### Solving for biaxial strain in the (10-10) plane: the volume per atom of MgZnO2 (R3m)

At which biaxial strain in the (10-10) plane does the volume per atom of MgZnO2 (R3m) reach 11.694 Å³, within 0.010 Å³? PET-OMAD-S calculations in UPET answer this. Runs are possible at -2.25, -1.5, -0.75 and 0 %, and at no other setting.

We begin with 0 %. The result is 11.872 Å³. We know that stretching a crystal usually gives it more volume. With the current value too high, this points to -1.5 %, which yields 11.696 Å³. The result meets the target 11.694 Å³ within the tolerance, and we stop here after two runs.